The question here is which of 9 crystals of two elements has an effective electron mass of 0.132 mₑ, to within 0.030 mₑ. We calculate the effective electron mass for one candidate at a time with HLE17 in VASP. The crystal structures were relaxed beforehand with HSE06+D3.

The table below lists the minimum direct gap for each candidate, taken from earlier calculations.

```json
[
  {"candidate": "HgBr", "structure": "I4/mmm", "minimum direct gap (eV)": 2.854},
  {"candidate": "HgI", "structure": "I4/mmm", "minimum direct gap (eV)": 2.138},
  {"candidate": "HgCl", "structure": "I4/mmm", "minimum direct gap (eV)": 3.279},
  {"candidate": "HfSe2", "structure": "CdI2 type", "minimum direct gap (eV)": 1.605},
  {"candidate": "Bi2Te3", "structure": "R3m", "minimum direct gap (eV)": 0.712},
  {"candidate": "CO2", "structure": "Pa-3", "minimum direct gap (eV)": 8.456},
  {"candidate": "Bi2Te3", "structure": "R-3m", "minimum direct gap (eV)": 0.788},
  {"candidate": "GaSe", "structure": "R3m", "minimum direct gap (eV)": 1.502},
  {"candidate": "HgF", "structure": "I4/mmm", "minimum direct gap (eV)": 2.772}
]
```

In earlier work on crystals of two elements, the effective electron mass has generally been larger where the minimum direct gap is larger, so we pick candidates with that in mind.

1. A first calculation, for GaSe, yields an effective electron mass of 0.182 mₑ.
2. This is above the target, so we move to a crystal with a smaller minimum direct gap, namely Bi2Te3 (R-3m) (0.788 eV), which gives 0.145 mₑ.

This is the crystal in question, found after two runs.